The mean nearest-neighbour distance of RbHf2GaO6 (P4/mmm) depends on the biaxial strain in the (110) plane. We seek the setting that gives 2.078 Å, within 0.002 Å, using calculations with r2SCAN in VASP. The admissible settings for a run are 0, +1.5, +3 and +4.5 %. No other values can be treated.

The first run, at 0 %, gives 2.063 Å.

We know from physics that stretching a crystal usually moves its atoms apart. With the present value too low, the appropriate next setting is +1.5 %, and the calculation there gives 2.077 Å.

With 2.077 Å at +1.5 %, the target is met. The search required two runs.